### Matching a required work function within films that contain tin

There are 9 films that contain tin to choose from, and the goal is a work function of 4.60 eV within 0.02 eV. Candidates are calculated in turn with LDA in VASP. Earlier calculations already provide the mean nearest-neighbour distance of all candidates:

| candidate | crystal structure | film | mean nearest-neighbour distance (Å) |
|---|---|---|---|
| PtSn4(001) | Ccce | 6.4 Å | 2.627 |
| Cu3Sn(100) | Pmmn | 4.2 Å | 2.549 |
| Ti3Sn(0001) | P6_3/mmc | 9.4 Å | 2.743 |
| In4Au3Sn2(111) | – | 11 Å, Sn at the surface | 2.815 |
| Ni3Sn(0001) | P6_3/mmc | 8.4 Å | 2.485 |
| AuSn2(111) | fluorite | 7.7 Å | 2.825 |
| SnPbTe2(11-20) | R-3m | 6.7 Å | 3.065 |
| CoSn(10-10) | P6/mmm | 14.9 Å | 2.524 |
| NiSnSb2(11-20) | R3m | 8.3 Å | 2.535 |

For films that contain tin, earlier results link a larger mean nearest-neighbour distance to a smaller work function in most cases. This is used to pick the next candidate.

Starting with AuSn2(111), the calculated work function is 4.20 eV. To bring the value up, the next candidate has a smaller mean nearest-neighbour distance: NiSnSb2(11-20) (2.535 Å). The result is 4.67 eV. A straight line through the last two results puts the target at a mean nearest-neighbour distance of about 2.578 Å. Of the remaining candidates, Cu3Sn(100) comes closest with 2.549 Å, and it gives 4.80 eV. The value for Cu3Sn(100) went away from the target despite its mean nearest-neighbour distance, so that property alone does not settle it. The search goes on from here. To bring the value down, the next candidate has a larger mean nearest-neighbour distance: Ti3Sn(0001) (2.743 Å). The result is 4.59 eV. With this result inside the tolerance, the search is complete after four runs.